### Adjusting the pressure to obtain a target lattice parameter a for GeSe (rock salt)

The aim was to find the pressure at which the lattice parameter a of GeSe (rock salt) reached 5.539 Å within 0.008 Å. This was determined from PBEsol calculations in GPAW. The grid of settings comprised 0, 1.5, 3, 4.5 and 6 GPa only.

The first run, at 0 GPa, gave 5.554 Å. Because pressure usually shortens the lattice parameters, and the result up to that point was too high, 3 GPa was chosen next. It gave 5.480 Å.

The runs at 0 GPa and 3 GPa lay on either side of the target. The next calculation, at 1.5 GPa, gave 5.516 Å. Between 0 GPa and 1.5 GPa, two adjacent settings, the results enclosed the target of 5.539 Å, but neither came within the tolerance. The closer of the two was 0 GPa, which gave 5.554 Å. By linear interpolation, the target would be reached at about 0.6 GPa.